For TiC (rock salt), the biaxial strain in the (110) plane is to be found at which the volume per atom equals 10.01 Å³ within 0.02 Å³. To this end, a series of calculations is performed in the unnamed plane-wave code with r2SCAN. Runs were possible at -0.8, 0, +0.8 and +1.6 % only, and the discussion below is confined to these settings.

The first calculation, at 0 %, gives 10.13 Å³.

At -0.8 %, the calculation gives 10.02 Å³. This setting was selected because the preceding value was too high and because stretching a crystal usually gives it more volume.

With this result, the target of 10.01 Å³ is met within the tolerance, and the search concludes after two runs.